Candidates are drawn from 13 crystals of space group P3m1, and for each in turn the lattice parameter a is calculated with PET-OMat-S+D3(BJ) in UPET. The aim is a value of 3.7172 Å, within 0.0400 Å.

The known mean atomic masses of the candidates are as follows.

| candidate | mean atomic mass (u) |
|---|---|
| YAl3N4 | 28 |
| ZnCd2Te2Se | 104 |
| Al4Se3S | 47 |
| Si3SnC4 | 31 |
| Zn2BrCl3 | 53 |
| HgPbS2 | 118 |
| Hf2Sn2SeS7 | 75 |
| Be2PI | 44 |
| TiSn2Se3S3 | 69 |
| Si3PbC4 | 42 |
| Cd2SO | 68 |
| Si3GeC4 | 26 |
| SnSeS | 77 |

Earlier results for crystals of space group P3m1 show that those with a higher mean atomic mass mostly have a larger lattice parameter a. This guides the choice of candidate.

ZnCd2Te2Se is taken first. Its lattice parameter a is 4.4072 Å.

With the result above the target, Al4Se3S follows, having a mean atomic mass of 47 u, which is lower. Its result is 3.6913 Å.

With the target of 3.7172 Å met within the tolerance, the search ends here, after two runs, with this crystal.